### Which share of Si replaced by Ge gives WSi2 (I4/mmm) the wanted density of states near the Fermi level

At which share of Si replaced by Ge does the density of states near the Fermi level of WSi2 (I4/mmm) come to 0.232 states/eV per atom, within 0.007 states/eV per atom? This was answered with PBE calculations in GPAW. Runs were possible only at 0, 33.3, 66.7, 83.3 and 100 %.

At 0 %, the first run gave 0.139 states/eV per atom.

The search opened at an extreme setting. The value there was under the target, so the next run moved inward to 66.7 %, which yielded 0.232 states/eV per atom.

This was close enough to 0.232 states/eV per atom to end the search. In total it took two runs.